## A wanted volume per atom for TaB2 (P6/mmm): finding the right strain along [11-20] under uniaxial stress

The task is to find the strain along [11-20] under uniaxial stress at which TaB2 (P6/mmm) has a volume per atom of 9.003 Å³, within 0.009 Å³. For this, calculations are made with PET-MAD-S 1.6 in UPET 0.3.1. Calculations can be run only at the following settings: -3.6, -2.4, -1.2 and 0 %.

To begin with, a calculation is made at 0 %. It gives 9.124 Å³.

A value that is too high has been obtained. As stretching a crystal usually gives it more volume, the next run is made at -2.4 %. This run yields 9.007 Å³. The target is therefore met within the tolerance, and the search ends here after two runs.